At what biaxial strain in the (0001) plane does the volume per atom of Na3BrCl2 (P-6m2) reach 23.65 Å³, within 0.10 Å³? Calculations with SevenNet-0 in SevenNet 0.13.0 answer this. Calculations can be done for -3, -1.5, 0, +1.5 and +3 % and for no other setting.

At 0 %, the result is 24.76 Å³. Current value: too high. Because stretching a crystal usually gives it more volume, we move to -1.5 %. Result: 24.18 Å³. A straight line through the last two runs reaches the target near -2.9 %. The nearest available setting is -3 %, which gives 23.63 Å³. This is within the tolerance. The search ends.